Aim: find the pressure at which LiGe2BiO6 (P4/mmm) has a maximum zone-centre phonon frequency without LO shift of 914 cm⁻¹ (tolerance 5 cm⁻¹). Method: PET-OMat-S, run in UPET. Calculations are limited to the settings 0, 3, 6, 9 and 12 GPa.

Began at 0 GPa and got 809 cm⁻¹. A value below the target at the end of the range leaves only one direction open. The run with 6 GPa comes next and gives 864 cm⁻¹. A straight line through the last two runs reaches the target at about 11.5 GPa. Nearest available setting is 12 GPa, which gives 913 cm⁻¹. Inside the tolerance, so search finished. Total: three runs.